This entry records a search among 12 crystals that contain ruthenium for one with a transverse speed of sound of 3.89 km/s, within 0.05 km/s. Candidates are calculated one after another with PBEsol, using the unnamed code. The candidates and their volume per atom, taken from earlier calculations, are shown below.

| candidate | volume per atom (Å³) |
|---|---|
| Ba2RuSnO6 (Fm-3m) | 13.36 |
| AlCuRu2 (Pmm2) | 13.12 |
| K2NbRuO6 (Fm-3m) | 12.01 |
| Al2NiRu (Heusler) | 12.44 |
| TiRuGe (P-62m) | 14.68 |
| TiTaNbRu3 (P4mm) | 15.06 |
| TiCu4Ru (F-43m) | 12.30 |
| Al2NiRu (P4/mmm) | 12.52 |
| TaNbRu2 (P4/mmm) | 15.57 |
| Sc2AlRu (P4/mmm) | 17.21 |
| Al4Co2CuRu (I4/mmm) | 12.15 |
| AlRu (CsCl type) | 13.17 |

For crystals that contain ruthenium, previous results suggest that the transverse speed of sound is mostly lower when the volume per atom is larger, and the candidates are chosen with this in mind. The first candidate is TiTaNbRu3, with a transverse speed of sound of 2.84 km/s. The value is below the target. The next candidate has a smaller volume per atom: Al2NiRu (Heusler), at 12.44 Å³, which gives 3.61 km/s. This is too low, so a crystal with a smaller volume per atom is tried next: Al4Co2CuRu, whose volume per atom is 12.15 Å³. It gives 3.93 km/s. That matches the target of 3.89 km/s, and the search stops after three runs.